I went looking among 11 crystals of space group P4mm for one with a mean nearest-neighbour distance of 2.116 Å (tolerance 0.030 Å), running VASP with PBEsol on one candidate after another.

For guidance I used the known mean atomic mass of each candidate, given in this table.

| candidate | mean atomic mass (u) |
|---|---|
| MgHfO3 | 50.16 |
| Ba2VAsN4 | 57.07 |
| TaVSi3Ge | 64.80 |
| Fe2CoPd | 69.26 |
| MnAlCoCu | 51.10 |
| MnCoNi3Pt3 | 109.40 |
| TaAl3Ru2 | 77.34 |
| Mn2Ag2SbAs | 87.05 |
| CsY2AsC | 79.53 |
| LiLaAu4Ge4 | 122.42 |
| CuAsO2 | 42.62 |

The choice was guided by earlier results on crystals of space group P4mm: those with a higher mean atomic mass mostly also have a larger mean nearest-neighbour distance. I began with Mn2Ag2SbAs and found a mean nearest-neighbour distance of 2.586 Å. The result exceeded the target, and a candidate with a lower mean atomic mass was chosen, MgHfO3 at 50.16 u. This gave 2.010 Å. Joining the last two results with a straight line, I expected the target at a mean atomic mass of roughly 56.95 u. So I took Ba2VAsN4 (57.07 u) and got 2.102 Å. That makes this the crystal I was after, matching 2.116 Å closely enough.